Looking through point defects in crystals that contain sodium for a set defect formation energy

Which of 11 point defects in crystals that contain sodium has a defect formation energy of 5.57 eV, within 0.20 eV? The defect formation energy is calculated with MACE-MPA-0 in MACE, one candidate at a time.

The outward shift of the neighbours of every candidate is known from previous calculations. Here they are.

```
candidate  crystal structure                                                                 defect  mean outward shift of neighbours (Å)
NaTlO2                  R-3m                                           Na vacancy, cell of 27 atoms                                  0.12
Na2CuAgO4               Amm2  Ag vacancy, +0.5% biaxial strain in the (100) plane, cell of 31 atoms                                  0.05
NaCuAs              P6_3/mmc                                    Cu-on-As antisite, cell of 24 atoms                                  0.11
Na3GdBr6                  R3                             Na vacancy (site 3 of 3), cell of 29 atoms                                  0.09
Na2MgSiO4                 Pc                              O vacancy (site 2 of 4), cell of 31 atoms                                 -0.16
NaBiSeS                  R3m                                           Na vacancy, cell of 27 atoms                                  0.09
Na4HgP2                 R-3m                            Na vacancy (10-fold site), cell of 27 atoms                                 -0.10
Na2NbSbO6                 R3                              O vacancy (3-fold site), cell of 39 atoms                                  0.14
Na2Te           antifluorite                                    Na-on-Te antisite, cell of 24 atoms                                  0.26
NaLiAg2O2               C2/c                                    Ag-on-Na antisite, cell of 24 atoms                                 -0.07
NaTi2BiO6                 R3                      Na-on-Ti antisite (6-fold site), cell of 30 atoms                                  0.27
```

Past calculations on point defects in crystals that contain sodium point to a trend. A larger outward shift of the neighbours mostly comes with a higher defect formation energy. This guides the choice of candidates. The first candidate is the Na-on-Ti antisite in NaTi2BiO6. Its defect formation energy comes out at 8.07 eV. That is too high, so the next candidate should have a smaller outward shift of the neighbours. The choice is the Na vacancy in NaTlO2, whose outward shift of the neighbours is 0.12 Å. It gives 3.04 eV. The result is too low. The next pick is the Na-on-Te antisite in Na2Te, with a larger outward shift of the neighbours of 0.26 Å. It returns 5.49 eV. This crystal matches 5.57 eV closely enough. The search is over.